**Which of the crystals of space group P6/mmm has the wanted mean nearest-neighbour distance**

Among 12 crystals of space group P6/mmm, one is sought whose mean nearest-neighbour distance lies within 0.04 Å of 2.73 Å. Candidates are calculated one after the other, using PET-MAD-S 1.6 in UPET 0.3.1. The table below gives the known mean atomic mass of every candidate.

| candidate | mean atomic mass (u) |
|---|---|
| KAs4BrO6 | 42.9 |
| BaSrPt10 | 181.3 |
| YMg3Si2 | 36.3 |
| MgCdC12 | 20.1 |
| Li2Pd | 40.1 |
| YHg2 | 163.4 |
| CaHg2 | 147.1 |
| InTlSb4 | 134.4 |
| ZnSb | 93.6 |
| NbAl2 | 49.0 |
| LuB2 | 65.5 |
| LaIr3Ge2 | 143.5 |

For crystals of space group P6/mmm, the mean atomic mass and the mean nearest-neighbour distance mostly rise together. Earlier results show this. The choice of the next candidate follows it.

Starting with MgCdC12 gives 1.65 Å.

The value falls short. Moving to a higher mean atomic mass, the next candidate is YHg2 (163.4 u). It gives 2.97 Å.

The last two points, joined by a straight line, reach the target near a mean atomic mass of 137.3 u. InTlSb4 is the nearest candidate left (134.4 u). It gives 3.10 Å.

The result for InTlSb4 moved away from the target, against the rule of thumb. The mean atomic mass is not all that counts. With the value above the target, ZnSb is chosen for its lower mean atomic mass of 93.6 u. Its result is 2.73 Å.

This crystal is the match. The search took four runs.